Search over share of Sc replaced by Lu for a chosen formation energy of YSc3O6 (R3)

I search for the share of Sc replaced by Lu that gives YSc3O6 (R3) a formation energy of -3.5459 eV/atom (tolerance 0.0020 eV/atom), calculating with PBEsol in VASP. My calculations are restricted to 0, 33.3, 66.7 and 100 %, so the answer has to come from those runs.

First run at 33.3 %: -3.5579 eV/atom. This falls short of the target. I do not yet know the direction, so the second run is at 66.7 %. Result: -3.5525 eV/atom. Still short of the target in the same direction, so next is 100 %. Result: -3.5462 eV/atom. Close enough to -3.5459 eV/atom. I stop the search after three runs.